We search 12 crystals of four elements for an electronic permittivity of 5.971 within 0.200, calculating each candidate separately with r2SCAN in the unnamed code.

From earlier calculations, the band gap of every candidate is known:

\begin{tabular}{lrr}
\hline
candidate & structure & band gap (eV) \\
\hline
ZrTi3N4O2 & Amm2 & 1.1 \\
Bi2IBrO2 & Pmn2\_1 & 2.4 \\
K2NaAlF6 & Fm-3m & 8.2 \\
Al2GaB5N8 & Pm & 4.7 \\
MgCdTeS & Cm & 1.7 \\
K2Ag2GeSe4 & Fddd & 1.6 \\
Al5GaAs3P3 & P3m1 & 1.7 \\
MgSc2HfO6 & R3 & 5.1 \\
AlAgSiSe4 & I-4 & 2.3 \\
Zn3Cd2SeS4 & R3m & 1.7 \\
CaAlNO & Pmc2\_1 & 2.3 \\
Cs2PtClF5 & I4mm & 2.9 \\
\hline
\end{tabular}

Among crystals of four elements, a larger band gap mostly goes with a lower electronic permittivity, according to earlier results. The search uses this to pick candidates.

First, we calculate Cs2PtClF5 and obtain 2.407. The result falls short of the target. We pick ZrTi3N4O2, with a smaller band gap of 1.1 eV, and obtain 7.135. The last two results, joined by a straight line, point to a band gap of about 1.5 eV. Of the candidates left, K2Ag2GeSe4 lies closest with 1.6 eV. It gives 5.619. The search ends without a match. The results so far and the rule that guides the search indicate that the wanted crystal should have a band gap between 1.1 eV and 1.6 eV, but no untried candidate falls in that range. The closest result is that of K2Ag2GeSe4, at 5.619.